The question was which of 12 crystals of three elements had a bulk modulus of 89 GPa, within 7 GPa. We calculated the bulk modulus one candidate at a time, with PET-OMat-S in UPET 0.3.1. Earlier calculations had already given us the mean nearest-neighbour distance of all the candidates. They are listed here.

```
candidate	mean nearest-neighbour distance (Å)
Mn2Fe3Pt3 (Pmm2)	2.48
LaRu3Sn2 (P6/mmm)	2.80
Mg6AgAu (P4/mmm)	3.01
NbSi3C4 (Cmmm)	2.06
CoRuB2 (I-4m2)	1.98
ZrSi5N8 (I-4)	1.77
WMoC (I4_1md)	2.06
TiCo8Mo3 (P3m1)	2.45
IrMoO4 (P2_1/c)	2.00
Nb3AsP2 (Cc)	2.55
LiIn2Ru (Heusler)	2.83
CoPtW6 (Pm-3)	2.54
```

Earlier work on crystals of three elements had shown that a larger mean nearest-neighbour distance mostly meant a lower bulk modulus, so we chose accordingly. First up was CoRuB2. Its bulk modulus was 268 GPa. It was too high, so we went for a crystal with a larger mean nearest-neighbour distance. That was Mg6AgAu, at 3.01 Å, and it came out at 49 GPa. A straight line through the last two results put the target at a mean nearest-neighbour distance of about 2.82 Å. Of the crystals left, LiIn2Ru came nearest, with 2.83 Å, and it gave 90 GPa. This was the crystal we wanted, so we stopped there.